# Searching crystals of four elements for a target band gap

Which of 12 crystals of four elements has a band gap of 0.55 eV, within 0.09 eV? We answer this by calculating one candidate at a time with PBE+D3 in CP2K. All structures come from a preceding relaxation carried out with LDA. Before the search, the mean atomic mass of each candidate is available. The values are these:

```
candidate,mean atomic mass (u)
Ge4SN4O (Cm),39.46
Ba3NaBiO6 (R-3c),67.27
Ga2InSbAs2 (P3m1),87.64
AlGaIn2P4 (Pmm2),56.28
Cd4PbSeS4 (I-4m2),86.41
MgGaInO4 (R3m),38.98
Cd6Te3SeS2 (Cm),100.03
AlGaIn2As4 (Pmm2),78.25
AlGaIn2O6 (R3),42.23
MgZn2CdO4 (Pm),41.43
Ag2SiTeO6 (R3),46.74
Ba3NaSbO6 (R-3c),59.34
```

The choice is guided by earlier results for crystals of four elements. In those, crystals with a higher mean atomic mass mostly show a smaller band gap. We begin with AlGaIn2P4. Result: 1.48 eV. The result is above the target. We therefore choose a candidate with a higher mean atomic mass, namely Ba3NaBiO6 (67.27 u), and obtain 2.29 eV. The result for Ba3NaBiO6 moved away from the target, against the rule of thumb. So the mean atomic mass is not all that counts. We continue the search. We are above the target and go to a higher mean atomic mass: the calculation for Cd6Te3SeS2, with a mean atomic mass of 100.03 u, yields 0.61 eV. This crystal is therefore the one we were looking for, and the search ends after three runs.